Let's find which of 10 crystals that contain zinc reaches a minimum direct gap of 4.097 eV, within 0.100 eV. The minimum direct gap of each candidate comes from PBEsol in the unnamed plane-wave code, one at a time.

The table below lists the formation energy for every candidate, taken from earlier calculations.

```
candidate     structure  formation energy (eV/atom)
MgZn3S4            P3m1                      -0.965
Zn4TeSe2S            Pm                      -0.611
Mg3ZnSn2O8         R-3m                      -2.098
ZnAg2SnS4           I-4                      -0.407
Nb2ZnCdO7          Imma                      -2.110
Zn4PbSe5            R3m                      -0.557
Zn2Hg3Pb3Se8       Cmm2                      -0.301
MgZn3Te4           P3m1                      -0.491
Mg6ZnO7            R-3m                      -2.568
HfZnSi2O7            C2                      -2.769
```

Among crystals that contain zinc, a higher formation energy has mostly gone with a smaller minimum direct gap in earlier results, so we can use the formation energy as a guide. We start with MgZn3S4, and its minimum direct gap comes out at 2.217 eV. Since that's too low, we look for a lower formation energy. For Mg6ZnO7 the formation energy is -2.568 eV/atom, and the result is 3.478 eV. Too low. We go to a lower formation energy and take HfZnSi2O7, whose formation energy is -2.769 eV/atom. That gives 4.107 eV. So this crystal is the match, and the search ends after three runs.